Choice of a crystal among crystals of space group Cm by maximum zone-centre phonon frequency without LO shift

Among 13 crystals of space group Cm, which one reaches a maximum zone-centre phonon frequency without LO shift of 667.60 cm⁻¹ within 30.00 cm⁻¹? r2SCAN calculations in the unnamed plane-wave code test one candidate at a time.

The table gives the volume per atom of the candidates, known from earlier calculations.

```json
[
  {"candidate": "Y2SiGeO7", "volume per atom (Å³)": 13.6},
  {"candidate": "HgCdSe2", "volume per atom (Å³)": 29.2},
  {"candidate": "ScGaO3", "volume per atom (Å³)": 11.2},
  {"candidate": "ScInO3", "volume per atom (Å³)": 12.6},
  {"candidate": "Al2In3SbAs4", "volume per atom (Å³)": 27.4},
  {"candidate": "SiSn", "volume per atom (Å³)": 26.9},
  {"candidate": "NbAl2SbO8", "volume per atom (Å³)": 11.7},
  {"candidate": "YScO3", "volume per atom (Å³)": 13.6},
  {"candidate": "Al6SbAs3P2", "volume per atom (Å³)": 23.0},
  {"candidate": "HfTi2Pb3O9", "volume per atom (Å³)": 13.3},
  {"candidate": "Mg4Te3S", "volume per atom (Å³)": 30.7},
  {"candidate": "CaMg2ZnCd2Se6", "volume per atom (Å³)": 27.9},
  {"candidate": "SiGe", "volume per atom (Å³)": 21.3}
]
```

The search is guided by a trend seen in earlier results for crystals of space group Cm: where the volume per atom is larger, the maximum zone-centre phonon frequency without LO shift is mostly lower.

The search starts with SiGe, which gives 486.11 cm⁻¹. The result is too low. A crystal with a smaller volume per atom follows, YScO3 at 13.6 Å³, and gives 666.69 cm⁻¹. The result lies within the tolerance, so this crystal is the one sought. The search took two runs.